Control of mean nearest-neighbour distance in TiPb9O11 (P4) by biaxial strain in the (001) plane

The task is to determine the biaxial strain in the (001) plane at which the mean nearest-neighbour distance of TiPb9O11 (P4) reaches 2.1936 Å, within 0.0008 Å. This is addressed by calculations with PBE+D3(BJ) in VASP. Only the following settings can be evaluated: -2.25, -1.5, -0.75 and 0 %.

The first run, at 0 %, gives 2.2096 Å. At this stage the result is too high. It is known that stretching a crystal usually moves its atoms apart. The search therefore moves to -0.75 %, where the value is 2.2044 Å. A linear estimate from the last two runs places the target near -2.31 %. The run is therefore made at -2.25 %, the closest available setting, and gives 2.1939 Å. The result is close enough to the target, and the search stops after three runs.